Calculations with PET-OMAD-S, run in UPET, are used to locate the biaxial strain in the (100) plane at which the volume per atom of YNbO4 (P2_1/c) comes to 12.910 Å³, with a tolerance of 0.010 Å³. Calculations are available at -1.5, -1, -0.5 and 0 % and at no other settings.

At 0 %, the starting point, the result is 12.976 Å³.

With the current result too high, the next step follows from the fact that stretching a crystal usually gives it more volume. That step is -1 %, and its value is 12.829 Å³.

According to a straight line through the two most recent results, the target lies at about -0.45 %. Since the nearest setting available is -0.5 %, the next run is made there and gives 12.903 Å³.

Here the result agrees with the target of 12.910 Å³ to within the tolerance, and the search closes after three runs.

In the table below, the runs are listed once more, in the order in which they were performed.

| strain (%) | volume per atom (Å³) |
|---|---|
| 0 | 12.976 |
| -1 | 12.829 |
| -0.5 | 12.903 |